# Searching crystals that contain yttrium for a set shear modulus

Of 13 crystals that contain yttrium, we looked for one with a shear modulus of 108.40 GPa to within 4.00 GPa, calculating the shear modulus with PET-OMAD-S in UPET 0.3.1 for one candidate at a time.

Values of formation energy for all candidates were already available from earlier calculations:

| candidate | formation energy (eV/atom) |
|---|---|
| Y2AlInN4 (P3m1) | -1.0459 |
| YSc2Ga2N5 (R3m) | -1.2201 |
| YPb3S4 (Pm-3m) | -0.8835 |
| YInN2 (P2_1/m) | -0.8533 |
| NaYBi6 (P4/mmm) | -0.3164 |
| LiYInP2 (Pmmm) | -0.6951 |
| Y6AlPbC2 (P4/mmm) | -0.5709 |
| YAg2PS4 (C2/m) | -0.6509 |
| YAl2Ga3N6 (Cm) | -0.9825 |
| Y3Sc4N7 (Cm) | -1.9519 |
| YScAl2P4 (R-3m) | -0.9313 |
| Y6ScAlN8 (R-3m) | -1.7532 |
| YAl2GaN4 (C2/m) | -1.0689 |

Earlier results for crystals that contain yttrium showed that those with a higher formation energy mostly had a lower shear modulus, and this guided the choice. The search began with YPb3S4, at 20.88 GPa. Too low: the next choice was Y3Sc4N7, whose formation energy was lower at -1.9519 eV/atom. The result was 135.74 GPa. From a straight line through the two latest results, the target lay near a formation energy of -1.6976 eV/atom. We took Y6ScAlN8, at -1.7532 eV/atom, and obtained 108.89 GPa. This crystal was the one sought, which ended the search.